Search for a target mean nearest-neighbour distance among crystals that contain oxygen

The aim is to find which of 15 crystals that contain oxygen has a mean nearest-neighbour distance of 1.3684 Å, within 0.0400 Å. The mean nearest-neighbour distance is calculated with rSCAN in VASP, one candidate at a time. Each candidate's mean atomic mass is known beforehand and appears in the following table.

\begin{tabular}{lrr}
\hline
candidate & structure & mean atomic mass (u) \\
\hline
La2SnPbO6 & R-3 & 70.0 \\
TiO2 & rutile & 26.6 \\
MgV2O6 & C2/m & 24.7 \\
AlHO2 & Pnma & 15.0 \\
BaSr2CaSb2O & I4mm & 87.5 \\
BaO & rock salt & 76.7 \\
MgZnMo2O8 & P2 & 34.1 \\
CaSnO3 & R-3 & 41.4 \\
ScInO3 & R3c & 41.6 \\
ZrTi2Pb3O9 & P4/mmm & 63.5 \\
BaSrTi2O6 & R3m & 41.7 \\
ZrTiPb2O6 & P4/mmm & 64.9 \\
SiGeO4 & C2 & 27.5 \\
LaAgO3 & cubic perovskite & 59.0 \\
Li5TaO5 & C2/m & 26.9 \\
\hline
\end{tabular}

In earlier results for crystals that contain oxygen, those with a higher mean atomic mass mostly had a larger mean nearest-neighbour distance. The search relies on this trend when choosing candidates.

1. The calculation for ScInO3, the first candidate, gives 2.0787 Å.
2. The value exceeds the target. The next choice is AlHO2, which has a lower mean atomic mass of 15.0 u, and the calculation gives 1.3710 Å.

That result is within the tolerance, so this is the crystal that was sought.